The target is a volume per atom of 9.11 Å³ for Mg2ZnO3 (C2/m), with a tolerance of 0.02 Å³, and the setting to be varied is the biaxial strain in the (001) plane. The calculations are done with PBEsol in VASP. The calculations are possible at the settings -3, -2, -1 and 0 % and at no others.

At -2 %, the first run gives a value of 9.23 Å³.

Stretching a crystal usually gives it more volume, as is known from physics. With the current value too high, this fixes the side on which the next setting lies, and -3 % was therefore run. Its result was 9.12 Å³.

This is close enough to the target to end the search, which took two runs in total.